## Finding the strain along [0001] under uniaxial stress that gives Zn4CdSe4S (R3m) the wanted volume per atom

The target is a volume per atom of 22.669 Å³ for Zn4CdSe4S (R3m), within 0.020 Å³, and the setting to be found is the strain along [0001] under uniaxial stress. All runs use PET-OMAD-S in UPET 0.3.1. The available settings are limited to -1.5, -0.75, 0, +0.75 and +1.5 %, and no runs are possible between or beyond them.

We start at 0 %, which gives 22.790 Å³.

So far the result is too high. It is known that stretching a crystal usually gives it more volume, and this points to −1.5 % as the next setting. That run gives 22.633 Å³.

With the target between the results at −1.5 % and 0 %, the run at −0.75 % comes next and gives 22.711 Å³.

The search ends without a setting inside the tolerance. Settings −1.5 % and −0.75 % are neighbours, and their results bracket 22.669 Å³ without either falling within range. Of the two, −1.5 % comes closest with 22.633 Å³. Interpolating linearly between them puts the target at about −1.15 %.